**How the maximum zone-centre phonon frequency without LO shift of GaS (P6_3/mmc) depends on biaxial strain in the (0001) plane**

For GaS (P6_3/mmc), I searched for the biaxial strain in the (0001) plane that gives a maximum zone-centre phonon frequency without LO shift of 355 cm⁻¹, within 2 cm⁻¹. The runs used PBE+D3 in GPAW. Any run would have to use one of 0, +1.5, +3 and +4.5 %.

I started at 0 %. That gives 365 cm⁻¹.

Since the first run already used a setting at the end of the range, there was nowhere to go but back. Its value had been too high. I moved to +3 %. That run gives 344 cm⁻¹.

The linear estimate from the last two runs is about +1.4 %. I used +1.5 %, the closest setting, and got 354 cm⁻¹.

This one is within the tolerance. The search is finished.